For Ge4Se3S (Pm), the task is to tune the pressure until the lattice parameter c is 10.51 Å, within 0.02 Å. Each setting is calculated with rev-vdW-DF2 in VASP. Only the settings 0, 1, 2, 3 and 4 GPa are available for runs.

The search begins at 0 GPa, with a result of 10.88 Å. Our current value was too high. Physics helps here: pressure usually shortens the lattice parameters. That fixes the side of the next setting, 1 GPa, and the run there gave 10.75 Å. From a linear estimate through the last two points, the target lies near 2.8 GPa. We ran the closest available setting, 3 GPa, and obtained 10.57 Å. A straight line through the last two runs reaches the target at about 3.7 GPa. The nearest setting available is 4 GPa, and it gives 10.50 Å. This lies close enough to the target value of 10.51 Å, so no further runs are needed.